The biaxial strain in the (0001) plane at which the phonon-limited electron mobility at 300 K of CdH2O2 (P-3m1) reaches 109 cm²/(V s), within 1 cm²/(V s), is sought. It is determined by calculations with PBE+D3(BJ) in Quantum ESPRESSO. The mobility also draws on other calculations: HSE06 bands from VASP, and GGA electron–phonon couplings from Quantum ESPRESSO. Calculations are available only at the settings -1, 0, +1 and +2 %.

The initial run is carried out at 0 % and gives 113 cm²/(V s). The value is above the target, and the direction of change is not yet known, so +1 % is tried next. It gives 109 cm²/(V s). Agreement with the target within the tolerance is reached, and the search is closed, two runs having been made.